## Finding the share of S replaced by Te that gives W2MoSe3S3 (single layer) a chosen lattice parameter b

The goal is to find the share of S replaced by Te that gives W2MoSe3S3 (single layer) a lattice parameter b of 17.1824 Å, within 0.0500 Å. Calculations with PBE in GPAW are used for this. Results can be computed for 0, 33.3, 66.7 and 100 %, but not for any other setting.

I started at 66.7 %. This gives 17.4113 Å.
This value is too high. One run does not show which way to go. So a second run is made at 100 %. It gives 17.7960 Å.
Following a straight line through the last two points, the target lies near 47 %. The next run is therefore at 33.3 %. It gives 17.1569 Å.
This result is within the tolerance of the target. The search ends here.